The goal is an ionisation energy of 5.545 eV, with a tolerance of 0.030 eV, among 9 films that contain arsenic. We work through them one by one with HSE06 calculations in VASP. Just so it's clear, the relaxation of the structures was done earlier, with PBEsol.

We can start from what earlier calculations tell us, namely the band gap of each candidate:

| candidate | crystal structure | film | band gap (eV) |
|---|---|---|---|
| Cd2AsCl(11-20) | P3m1 | 6.6 Å | 1.7 |
| Ga3Sb2As(100) | I-4m2 | 6.3 Å | 0.5 |
| GaInSbAs(11-20) | P3m1 | 6.5 Å | 1.3 |
| Al2BiAs(11-20) | P3m1 | 4.2 Å | 2.2 |
| GaInAs2(11-20) | R3m | 6.2 Å | 0.8 |
| GaIn2As3(010) | Imm2 | 12.6 Å | 1.2 |
| LiMgAs(100) | P4/nmm | 11.8 Å | 0.2 |
| Al2AsP(11-20) | R3m | 13.8 Å | 1.6 |
| CdAs(001) | Pbca | 8.0 Å | 1.5 |

For films that contain arsenic, the band gap and the ionisation energy have mostly risen together in earlier results: a larger band gap, a higher ionisation energy. That tells us where to look next.

1. First we calculate CdAs(001). The result is 5.029 eV.
2. The result is below the target, so we pick a crystal with a larger band gap, namely Al2BiAs(11-20) at 2.2 eV, and get 5.553 eV.

That is within the tolerance, so this crystal is the one we were looking for, found after two runs.